## Selecting from crystals of space group Pmmn by electronic permittivity

Which of 13 crystals of space group Pmmn has an electronic permittivity of 5.3, within 0.2? The electronic permittivity is calculated for one candidate at a time with PBEsol in VASP 6.6.1.

Values of the band gap are already available for all candidates from earlier calculations and are summarized in the following table.

```
candidate,band gap (eV)
ScInN2,1.7
LiAgCl2,2.0
MgCdO2,1.0
HfSnO4,1.9
ScGaN2,1.4
HfTiO4,2.2
CdPbS2,0.6
NaTa3O8,3.1
MgPbS2,1.0
MgZnO2,2.3
KAgBr2,1.9
NaAgCl2,2.1
ZrHfO4,4.2
```

For crystals of space group Pmmn, earlier results indicate that the electronic permittivity is mostly lower when the band gap is larger. The search makes use of this.

1. Starting with MgZnO2, we obtain an electronic permittivity of 4.1.
2. With the result below the target, we continue with HfSnO4, whose band gap is smaller at 1.9 eV. It gives 5.2.

This crystal matches the target of 5.3 within the tolerance and is the one that was looked for.